**Search among sheets that contain bismuth for a given electron affinity**

Sought: a crystal, out of 9 sheets that contain bismuth, whose electron affinity is within 0.02 eV of 3.66 eV. Method: PBE0@PBE. Program: GPAW. One candidate per run. The calculations used structures previously relaxed with r2SCAN+D3(BJ). Values of the band gap from earlier calculations are given for each candidate in the table below.

```
candidate             form  band gap (eV)
Bi2Sb4Te3Se6  single layer            1.8
Bi2Sb2Te5S        2 layers            1.3
BiSb3Te3Se3   single layer            1.6
Bi3SbTe6      single layer            1.9
BiClO         single layer            4.5
Bi5SbTe9      single layer            1.8
Bi2Se3            2 layers            1.6
BiBr3             2 layers            4.4
BiSb3Te6      single layer            1.8
```

Among sheets that contain bismuth, a larger band gap mostly goes with a smaller electron affinity, according to earlier results. The choice of the next candidate follows this trend.

First, BiSb3Te6 is calculated, giving 3.84 eV. Too high. Moving to a larger band gap, Bi3SbTe6 (1.9 eV) is calculated next and gives 3.95 eV. For Bi3SbTe6 the value departs from the target despite its band gap. Factors other than band gap play a role, and the search goes on. Since the result exceeds the target, the search turns to BiBr3, whose band gap is larger, at 4.4 eV. Its result is 3.66 eV. This is within the tolerance of the target, so this crystal is the one sought.